For Ti3NbSi2Ge2 (Pmmm), the task is to find the pressure at which the volume per atom equals 14.11 Å³ to within 0.07 Å³. The runs below are r2SCAN+rVV10 calculations done in VASP 6.6.1. Keep in mind that the settings are fixed in advance. Only 0, 4, 8 and 16 GPa can be used.

A first calculation at 0 GPa yields 15.56 Å³. We know that pressure lowers the volume per atom. With the current value too high, this points to 8 GPa as the next setting, which gives 14.73 Å³. The last two runs define a straight line, which crosses the target at about 14.0 GPa. At 16 GPa, the nearest available setting, the result is 14.08 Å³. That is close enough to 14.11 Å³, and no further runs are needed.

The following table shows each of the runs described above, in chronological order.

| pressure (GPa) | volume per atom (Å³) |
|---|---|
| 0 | 15.56 |
| 8 | 14.73 |
| 16 | 14.08 |